At which strain along [111] under uniaxial stress does the uniaxial stress of LaAlO3 (cubic perovskite) come to 3.056 GPa, within 0.600 GPa? This was determined from r2SCAN calculations in GPAW 26.7.0. Only a fixed set of settings can be used for the runs, namely -1.6, -0.8, +0.8 and +1.6 %.

At −1.6 %, a value of −6.598 GPa is obtained.

The value so far is too low. Since more stretching needs more tensile stress, the next run uses −0.8 %, which gives −3.234 GPa.

A straight line through the last two runs reaches the target at about +0.70 %. The nearest available setting is +0.8 %, which gives 3.109 GPa.

With this, the tolerance is satisfied and the search was stopped.